The question addressed was which of 10 crystals of space group P1 would have a formation energy of -0.490 eV/atom with a tolerance of 0.070 eV/atom. Calculations with PBEsol in SIESTA were performed on one candidate at a time.

Values of the volume per atom for each candidate were available from earlier calculations and are listed in the following table.

```
candidate    volume per atom (Å³)
LuScSiGeO7                   12.4
Si3GeN4O2                    12.3
GeSn3Se3S5                   23.8
Ga5InAs5P                    23.6
Co2NiPdSi4                   11.5
Pd2AsP3                      17.2
Mg2Zn5CdO8                   12.4
MgZn3Cd2O6                   13.0
Mg3ZnCd2O6                   13.2
ZnCu2SiSe3S                  20.4
```

Earlier work on crystals of space group P1 had shown a general tendency for a larger volume per atom to accompany a higher formation energy, and the search followed this tendency.

For LuScSiGeO7, the first candidate, the calculated formation energy was -3.060 eV/atom.

Being too low, the result led to the choice of Ga5InAs5P, a crystal with a larger volume per atom of 23.6 Å³, which yielded -0.303 eV/atom.

The value lay above the target, so the search moved to a smaller volume per atom. For ZnCu2SiSe3S, with 20.4 Å³, the calculation gave -0.373 eV/atom.

A linear estimate based on the last two results gave a volume per atom of about 15.1 Å³. The candidate Mg3ZnCd2O6, with 13.2 Å³, was closest and resulted in -2.047 eV/atom.

As the value fell short of the target, the next candidate was Pd2AsP3, whose volume per atom was larger at 17.2 Å³. The result was -0.386 eV/atom.

The search, which comprised five runs in total, did not produce the wanted crystal. Its guiding rule and the results obtained up to that point required a volume per atom from 13.2 Å³ to 17.2 Å³, and no remaining candidate met this condition. The nearest result, -0.386 eV/atom, belonged to Pd2AsP3.